Among 13 crystals of space group P-1, is there one whose volume per atom comes to 33.3 Å³, within 1.0 Å³? The volume per atom of each candidate is worked out in turn, using PBE in VASP. Each candidate comes with a known mean atomic mass, listed here:

| candidate | mean atomic mass (u) |
|---|---|
| PtICl | 119.1 |
| CsH2 | 45.0 |
| Zn | 65.4 |
| HfBe2Si2 | 50.5 |
| NbC2 | 39.0 |
| ScIn4 | 100.8 |
| Si4Ge | 37.0 |
| SnSe2 | 92.2 |
| Br | 79.9 |
| HoAuF4 | 73.0 |
| AgPtC2N2 | 59.2 |
| SbP | 76.4 |
| As | 74.9 |

Previous results for crystals of space group P-1 suggest a useful rule: where the mean atomic mass is higher, the volume per atom is mostly larger too. The search makes use of this.

1. For AgPtC2N2, the first crystal calculated, the volume per atom is 14.5 Å³.
2. The last result is too low. Going to a higher mean atomic mass means SnSe2, with 92.2 u, and its result is 33.9 Å³.

This crystal is the one the search set out to find.